Selecting films that contain aluminium by their ionisation energy

Among 11 films that contain aluminium, we searched for one with an ionisation energy of 5.266 eV to within 0.040 eV. Each candidate was calculated in turn with PBE as implemented in VASP. All structures were first relaxed with r2SCAN, a method other than the one used here. Previous calculations give the band gap of all candidates. They are summarised in the table that follows.

```
candidate        crystal structure    film  band gap (eV)
ScAlO3(11-20)                  R3c   7.6 Å          3.716
AlGa3As2P2(010)                 Cm   9.8 Å          0.907
ScAlIn2N4(010)                  Cm   8.5 Å          1.155
AlGa4As5(100)                 Imm2   8.1 Å          1.075
Li3Al2GaO6(010)               C2/m   4.3 Å          2.459
AlGaAsP(010)                    Cm  17.7 Å          1.036
Al2PN(11-20)                  P3m1   3.5 Å          2.720
AlIn2As3(100)                I-4m2  10.5 Å          0.813
Sc4AlGaN6(010)                C2/m   9.2 Å          1.080
GaAlN2(100)                  P-4m2   4.7 Å          1.351
Al2GaAs3(010)                 Imm2  12.1 Å          1.067
```

Earlier results for films that contain aluminium show that those with a larger band gap mostly have a higher ionisation energy. This trend guides the choice of candidates.

ScAlIn2N4(010) was calculated first and gave an ionisation energy of 4.792 eV.

To raise the result, the next candidate needed a larger band gap. GaAlN2(100), with 1.351 eV, gave 5.261 eV.

It is therefore the crystal that was looked for. The search required two runs.